Finding the strain along [111] under uniaxial stress that gives CeO2 (fluorite) a chosen volume per atom

Task: find the strain along [111] under uniaxial stress that gives CeO2 (fluorite) a volume per atom of 13.161 Å³, within 0.008 Å³. The answer comes from PBEsol calculations done in VASP. A run can be set up at -2, -1, 0, +1 and +2 %, but not at any other setting.

A first run at 0 % gives 13.105 Å³.

The current result is too low, and stretching a crystal usually gives it more volume. The search therefore continues with +1 %, which gives 13.144 Å³.

The change was in the right direction but too small. Continuing to +2 % gives 13.186 Å³.

The target of 13.161 Å³ lies between the results for +1 % and +2 %, which are neighbouring settings. Neither result is within the tolerance. The closer one is +1 %, with 13.144 Å³. A straight line between the two results reaches the target at about +1.4 %.